Here the goal is a uniaxial stress of 6.07 GPa for Ti4Ta3VC8 (C2/m), to within 0.90 GPa, by adjusting the strain along [001] under uniaxial stress. I did the calculations with PET-OMAD-S in UPET 0.3.1. Keep in mind that I can only compute at -2.4, -1.2, +1.2 and +2.4 %.

I started at -2.4 % and got -9.59 GPa. So far the value is too low. We know that more stretching needs more tensile stress, so the next setting I tried was +1.2 %. It gave 4.17 GPa. That moves toward the target but falls short, so I pushed on to +2.4 %. The result is 8.44 GPa. I ended up bracketing 6.07 GPa between +1.2 % and +2.4 %. These are adjacent settings and neither gets within the tolerance. Of the two, +1.2 % comes closest at 4.17 GPa, and linear interpolation puts the target at about +1.7 %.

I've put every run from above into the table below, in chronological order.

```
strain (%)  uniaxial stress (GPa)
-2.4                        -9.59
1.2                          4.17
2.4                          8.44
```